We want the biaxial strain in the (010) plane that brings the in-plane stress of Si3Sn (Fmm2) to 0.8 GPa, to within 0.2 GPa. Calculations with PBE in VASP 6.6.1 are used to find it. In this workflow the setting can take the values -1.5, -0.75, +0.75 and +1.5 % and nothing in between.

A first run at -0.75 % yields -1.0 GPa. The current value is too low. Since more stretching needs more tensile stress, the next setting has to lie on the side that corrects this, which is +0.75 %. It gives 0.9 GPa.

The result is within the tolerance, which ends the search. Interpolating between the runs, the value would be exactly 0.8 GPa at about +0.671 %.